For a set of 13 crystals that contain tin, the task is to find one with a volume per atom of 23.37 Å³, within 0.50 Å³. Candidates are calculated one by one with rev-vdW-DF2 in VASP.

Below, the table lists the mean atomic mass of each candidate, which is already known.

```
candidate            mean atomic mass (u)
TiSnTe4 (P3m1)                        113
CaSn3O4 (Cm)                           58
ZnSnN2 (P2_1/c)                        53
BaSnF4 (P4/nmm)                        55
Sn2H2S (C2/m)                          54
VSn2Se6 (P-3m1)                        85
GeSnSe3S (Pm)                          77
Sn2SeS (Pmn2_1)                        87
SnTe (NiAs type)                      123
Mo2Sn2Te5Se3 (P3m1)                   109
PtSn4Se10 (P-3m1)                      97
TiSn2Se3S3 (P3m1)                      69
BaSn2O3 (P4/nmm)                       70
```

Among crystals that contain tin, a higher mean atomic mass has mostly come with a larger volume per atom in earlier results. The search used this to decide which candidate to try.

1. We start with ZnSnN2, which gives a volume per atom of 14.38 Å³.
2. Because this is too low, we move to a higher mean atomic mass and calculate PtSn4Se10, whose mean atomic mass is 97 u. This gives 24.92 Å³.
3. From a straight line through the last two results, the target should lie at a mean atomic mass of about 91 u. Sn2SeS, at 87 u, is the nearest of those left and gives 25.93 Å³.
4. Contrary to the rule of thumb, the result for Sn2SeS is further from the target. This means the mean atomic mass is not all that counts, and another candidate is needed. Since the value is too high, the next candidate is GeSnSe3S, with a lower mean atomic mass of 77 u. Its result is 23.71 Å³.

This is within the tolerance, and the search ended after four runs with this crystal.